Goal: among 12 crystals that contain zirconium, find one whose maximum zone-centre phonon frequency without LO shift is 304.3 cm⁻¹ within 30.0 cm⁻¹. Calculations use PET-OMAD-S in UPET, one crystal at a time.

Earlier calculations provide the following values of volume per atom for the candidates.

| candidate | structure | volume per atom (Å³) |
|---|---|---|
| ZrTi3Si2Ge2 | Pm | 15.779 |
| Zr2AlRh4Pb | R-3m | 16.453 |
| ZrInAu2 | Heusler | 18.919 |
| Zr2Nb2VN5 | R3m | 10.599 |
| ZrTiH2 | Pmmm | 11.256 |
| ZrTiMo4N6 | P-3m1 | 10.058 |
| ZrTa2N3 | P-62m | 11.578 |
| ZrSiTe | P4/nmm | 20.886 |
| ZrNb2RuN4 | P-6m2 | 10.592 |
| ZrPt3Si3Ge | Pm | 15.730 |
| Zr5HfN6 | C2/m | 11.708 |
| ZrTe2 | CdI2 type | 28.589 |

For crystals that contain zirconium, those with a larger volume per atom mostly have a lower maximum zone-centre phonon frequency without LO shift. We use this to choose the next candidate.

We start with ZrNb2RuN4, which gives 641.1 cm⁻¹. Above target. ZrTi3Si2Ge2 has a larger volume per atom, 15.779 Å³, and gives 432.2 cm⁻¹. Fitting a straight line to the last two results points to about 18.955 Å³ in volume per atom. Among those left, ZrInAu2 is nearest with 18.919 Å³. Its result is 136.6 cm⁻¹. A line through the last two points suggests a volume per atom of roughly 17.138 Å³. Among those left, Zr2AlRh4Pb is closest at 16.453 Å³ and gives 329.8 cm⁻¹. That matches 304.3 cm⁻¹. The search ends after four runs.